We want the biaxial strain in the (001) plane at which the minimum direct gap of KNbO3 (P4mm) comes to 4.285 eV, give or take 0.020 eV. Calculations with G0W0@LDA in ABINIT should tell us. We did not relax the structures in this step. That had already been done with PBE. Keep in mind that the calculations can only be done at -2.4, -1.6, -0.8 and 0 %.

The first run, at 0 %, gives 3.874 eV. The starting run used an end-of-range setting, and the result undershot. Only one side is left to try, so −1.6 % comes next, with a result of 4.158 eV. A linear estimate from the last two points puts the target near −2.32 %, so we run the closest setting, −2.4 %, and get 4.285 eV. That is inside the tolerance, so the search stops here after three runs.

For reference, here are all the runs described above, in the order they were made:

| strain (%) | minimum direct gap (eV) |
|---|---|
| 0 | 3.874 |
| −1.6 | 4.158 |
| −2.4 | 4.285 |